## Strain along [1-100] under uniaxial stress required for a given transverse strain of CuAuSn2 (P-3m1)

This search looks for the strain along [1-100] under uniaxial stress that gives CuAuSn2 (P-3m1) a transverse strain of -0.59 %, allowing 0.06 %. All runs are done in CP2K with PBE. For this search, runs are limited to -1.5, -0.75, +0.75 and +1.5 %.

At -0.75 %, the first calculation yields 0.33 %. With the result too high, the search turns to the side indicated by physics: a crystal that is stretched in one direction usually shrinks across it. Accordingly, +0.75 % is run next and returns -0.31 %.

By a linear estimate through the last two points, the target lies at about +1.41 %. The next run uses +1.5 % and yields -0.59 %. The result matches -0.59 % within the tolerance. The search ends here.